### Finding the biaxial strain in the (001) plane that gives Mg4Te3S (Cm) a target maximum zone-centre phonon frequency without LO shift

We look for the biaxial strain in the (001) plane at which Mg4Te3S (Cm) has a maximum zone-centre phonon frequency without LO shift of 313 cm⁻¹, within 1 cm⁻¹, and run HSE06 calculations in the unnamed code to find it. The data set contains runs at -1.5, -0.75, 0, +0.75 and +1.5 % only.

The search begins at 0 %, which gives 309 cm⁻¹.
That is too low, and one run does not show which way to go, so a second run follows at -0.75 %. It gives 313 cm⁻¹.
This lies within the tolerance, so the search stops.